At which share of Sr replaced by Ca does the volume per atom of SrS (rock salt) reach 23.90 Å³ within 0.20 Å³? Determined by calculations with PBE in GPAW. Of all settings, only 0, 25, 50, 75 and 100 % can be used for runs.

Run 1 at 25 %: 26.82 Å³. The value is too high, and the direction is not yet known. A second run at 75 % gives 24.58 Å³. By a straight line through the last two runs, the target lies at about 90 %. Run at 100 %, the nearest available: 23.36 Å³. Between 75 % and 100 % the result passes 23.90 Å³, but neither setting is close enough. Best available: 100 %, 23.36 Å³. Estimated crossing by linear interpolation: about 89 %.